Calculations with LDA in CP2K are used to find at which biaxial strain in the (0001) plane the in-plane stress of Si2GeSn2 (R3m) comes to -3.3 GPa, within 0.3 GPa. Runs could be performed at -2, -1, +1 and +2 % and at no other settings.

The search begins at +1 %, which gives 1.5 GPa. The value so far was too high. Since more stretching needs more tensile stress, the next run moved to -2 %, which gave -3.3 GPa. The result falls within the tolerance, which concluded the search.